Choosing the pressure for WMoS2O2 (P-6m2) to reach a set volume per atom

The question here is at which pressure the volume per atom of WMoS2O2 (P-6m2) reaches 13.87 Å³, within 0.05 Å³. We answer it with PBE+D3(BJ) calculations in the unnamed plane-wave code. Only the settings 0, 2, 4 and 6 GPa were available for the runs.

The initial setting is 0 GPa, and it gives 14.32 Å³. With the value too high, the choice of the next setting follows from the fact that pressure lowers the volume per atom. Accordingly, 4 GPa is tried next, and it yields 13.56 Å³. From a straight line through the latest two values, the target falls at roughly 2.4 GPa. Running the nearest setting, 2 GPa, gives 13.88 Å³. The search is therefore complete after three runs.

The table below lists all runs described above, in the order in which they were made.

| pressure (GPa) | volume per atom (Å³) |
|---|---|
| 0 | 14.32 |
| 4 | 13.56 |
| 2 | 13.88 |